The question is at which biaxial strain in the (0001) plane the minimum direct gap of Ge2Bi2Te5 (P-3m1) comes to 0.713 eV to within 0.007 eV. It is answered by calculations with LDA in FLEUR. Structural relaxation preceded these calculations and was done with r2SCAN+rVV10. Calculations can be carried out at the following settings only: -2.4, -1.6, -0.8 and 0 %.

The first run is made at 0 % and gives 0.623 eV. Since the result at the extreme setting was already too low, the search continues on the one remaining side with -1.6 %, which gives 0.717 eV. That lies within the tolerance, and no further runs are needed. By interpolation between the runs, the setting for exactly 0.713 eV is about -1.532 %.